We looked for a crystal with a maximum zone-centre phonon frequency without LO shift of 334.06 cm⁻¹, give or take 10.00 cm⁻¹, among 12 crystals of three elements. Candidates were calculated one by one with GFN1-xTB in tblite. We already have the mean atomic mass for all candidates, as shown here:

| candidate | structure | mean atomic mass (u) |
|---|---|---|
| Al5In3P8 | Cm | 45.45 |
| Al2AsP | R-3m | 39.96 |
| GaIn5P6 | P3m1 | 69.14 |
| Ge4Sn5Pb | R3m | 109.13 |
| Al6SbP5 | P3m1 | 36.54 |
| Al5In2P7 | I-4m2 | 41.53 |
| ScIn5N6 | Cm | 58.59 |
| AlGa7As8 | P-4m2 | 69.65 |
| SiGeSn2 | P3m1 | 84.53 |
| Ga3InAs4 | Amm2 | 77.96 |
| Ge12SnC3 | Pm | 64.14 |
| AgW3S3 | P6_3/m | 107.94 |

Since earlier results for crystals of three elements show a higher mean atomic mass mostly going with a lower maximum zone-centre phonon frequency without LO shift, the search follows that pattern when choosing candidates.

First up is GaIn5P6. Its maximum zone-centre phonon frequency without LO shift comes out at 364.04 cm⁻¹.

Too high. We move to a higher mean atomic mass and try Ga3InAs4 (77.96 u), which gives 234.81 cm⁻¹.

Going by a linear estimate through the last two results, the target needs a mean atomic mass of about 71.19 u. Next is AlGa7As8, closest at 69.65 u, which gives 334.52 cm⁻¹.

That matches the target of 334.06 cm⁻¹, so the search ends here.